The pressure that gives SrCaZr2O6 (Imm2) a chosen minimum direct gap

The target is a minimum direct gap of 3.689 eV for SrCaZr2O6 (Imm2), within 0.005 eV. The setting to vary is pressure. Each run uses LDA in VASP 6.6.1. The settings at which a calculation may be performed are restricted to 0, 5, 10, 15 and 20 GPa.

The first result is 3.768 eV. It comes from the run at 15 GPa. Too high so far. One point cannot show the trend. The next run is at 20 GPa, and it gives 3.780 eV. The value moved away from the target. The direction must change. A run at 10 GPa gives 3.748 eV. The last step went the right way but not far enough. So the next run is further on, at 5 GPa. It gives 3.721 eV. A linear estimate from the last two runs points to about −0.9 GPa. The run at 0 GPa is the nearest possible. Its value is 3.687 eV. The target is 3.689 eV, and this is within the tolerance. We stop here.

Here are all the runs described above. They are listed in the order they were made.

```
pressure (GPa)  minimum direct gap (eV)
15                                3.768
20                                3.780
10                                3.748
5                                 3.721
0                                 3.687
```